Search over the biaxial strain in the (0001) plane for a target mean nearest-neighbour distance in Ir3RuO8 (R-3)

For Ir3RuO8 (R-3), the biaxial strain in the (0001) plane required for a mean nearest-neighbour distance of 2.0082 Å within 0.0020 Å is located by successive PBE runs in SIESTA. Calculations are available only at the following settings: -2.4, -1.6, -0.8 and 0 %.

Starting at −1.6 %, the calculation returns 1.9843 Å. It is known that stretching a crystal usually moves its atoms apart. As the value so far is too low, the search moves to −0.8 %, which gives 1.9958 Å. A linear fit to the two most recent results places the target near +0.06 %. At 0 %, the nearest setting available, the result is 2.0071 Å. With this result inside the tolerance, the search concludes after three runs.